We seek the strain along [010] under uniaxial stress that brings the density of WMoSiN (Pmm2) to 10.189 g/cm³. The tolerance is 0.007 g/cm³. Calculations use PBE in Quantum ESPRESSO. Calculations are available only at 0, +1, +2 and +3 %.

A first run at 0 % yields 10.331 g/cm³. So far the value is too high. The next setting is +2 %, chosen because stretching a crystal usually lowers its density. It gives 10.234 g/cm³. Drawing a straight line through the last two results points to about +2.9 %. At the nearest setting, +3 %, the result is 10.188 g/cm³. It matches the target of 10.189 g/cm³ within the tolerance. No further runs are needed.

A full list of the runs, in order, is given below.

| strain (%) | density (g/cm³) |
|---|---|
| 0 | 10.331 |
| 2 | 10.234 |
| 3 | 10.188 |